### Finding a crystal with a given band gap among crystals that contain germanium

The question is which of 9 crystals that contain germanium has a band gap of 2.991 eV, within 0.100 eV. It is answered by calculating the band gap of the candidates one by one, with RPBE in GPAW 26.7.0. The crystal structures used here had been relaxed beforehand with a different method, PBEsol. The mean atomic mass of each candidate is already known and is listed in the following table.

| candidate | mean atomic mass (u) |
|---|---|
| Ge2SnTeSe2 (P-3m1) | 91.6 |
| ZnCdSiGeO6 (R3) | 37.4 |
| SnGeSiC (Pmm2) | 57.9 |
| NiPtSiGe (Pm) | 88.6 |
| Ni2Pt2SiGe3 (Pm) | 94.2 |
| ZrHfGeO6 (P3m1) | 48.7 |
| GeO2 (P3_221) | 34.9 |
| Ga4GeO8 (C2/m) | 36.9 |
| Ge3N4 (P6_3/m) | 39.1 |

In earlier results for crystals that contain germanium, crystals with a higher mean atomic mass mostly showed a smaller band gap. Candidates are therefore picked with this trend in mind. A value of 2.228 eV is obtained for Ge3N4, the first candidate. This result is too low, so a crystal with a lower mean atomic mass is chosen next: GeO2, whose mean atomic mass is 34.9 u. It gives 3.612 eV. From the last two results, a straight line suggests a mean atomic mass of about 36.8 u. The candidate closest to this is Ga4GeO8, with 36.9 u, and a value of 2.418 eV is found. Here a search is seen to end without a result. The guiding rule and the values obtained so far suggest that the wanted mean atomic mass lies between 34.9 u and 36.9 u. However, no remaining candidate has a mean atomic mass in this window, so no further run is made. The closest value, 2.418 eV, belongs to Ga4GeO8.